Setting the biaxial strain in the (0001) plane to reach a wanted mean nearest-neighbour distance for ZrTiS4 (P-3m1)

We want the biaxial strain in the (0001) plane that brings the mean nearest-neighbour distance of ZrTiS4 (P-3m1) to 2.500 Å, with a tolerance of 0.002 Å. To find it, we run calculations with PBE+D3(BJ) in VASP at several settings. Only the settings -2.4, -1.2, 0, +1.2 and +2.4 % are open to us, so we work with these.

The first run, at 0 %, gives 2.488 Å. The value so far is too low. Since stretching a crystal usually moves its atoms apart, the next setting should be +2.4 %. It gives 2.506 Å. Drawing a straight line through the last two points, we expect the target near +1.6 %. We run the closest setting, +1.2 %, and get 2.497 Å. The search ends without a match. The target of 2.500 Å falls between +1.2 % and +2.4 %, two neighbouring settings, and neither is close enough. The better of them is +1.2 %, at 2.497 Å. A straight line between their results crosses the target at about +1.6 %.